**Selecting a crystal from films with (010) faces by its work function**

Using LDA in the unnamed plane-wave code, I calculate the work function of 10 films with (010) faces one at a time until one reaches 2.459 eV within 0.050 eV.

Earlier calculations provide the mean nearest-neighbour distance for all candidates, as follows.

```json
[
  {"candidate": "Ta10Bi2As3P5(010)", "crystal structure": "–", "film": "8 Å, Bi at the surface", "mean nearest-neighbour distance (Å)": 2.5444},
  {"candidate": "Si4Ge3C(010)", "crystal structure": "Cm", "film": "9.2 Å", "mean nearest-neighbour distance (Å)": 2.1134},
  {"candidate": "Hf2V2SO7(010)", "crystal structure": "–", "film": "13 Å, S at the surface", "mean nearest-neighbour distance (Å)": 1.9709},
  {"candidate": "AlCu(010)", "crystal structure": "C2/m", "film": "8.0 Å", "mean nearest-neighbour distance (Å)": 2.4381},
  {"candidate": "WSiGe(010)", "crystal structure": "Cmmm", "film": "4.0 Å", "mean nearest-neighbour distance (Å)": 2.5322},
  {"candidate": "NiPtSi2(010)", "crystal structure": "Pmc2_1", "film": "22.9 Å", "mean nearest-neighbour distance (Å)": 2.2956},
  {"candidate": "Cu2SnS3(010)", "crystal structure": "Cc", "film": "5.6 Å", "mean nearest-neighbour distance (Å)": 2.2428},
  {"candidate": "Ti3Nb3Se2O10(010)", "crystal structure": "–", "film": "10 Å, Se at the surface", "mean nearest-neighbour distance (Å)": 2.0058},
  {"candidate": "Ti2CoCu(010)", "crystal structure": "P2_1/m", "film": "4.5 Å", "mean nearest-neighbour distance (Å)": 2.3462},
  {"candidate": "CsK4(010)", "crystal structure": "C2/m", "film": "7.4 Å", "mean nearest-neighbour distance (Å)": 4.3502}
]
```

For films with (010) faces, earlier results link a larger mean nearest-neighbour distance to a lower value of work function in most cases. I pick candidates with this in mind.

My first run is for Cu2SnS3(010), and the result is 5.165 eV. Above the target. A crystal with a larger mean nearest-neighbour distance comes next, CsK4(010) with 4.3502 Å, giving 2.428 eV. This crystal meets the target, and I end the search.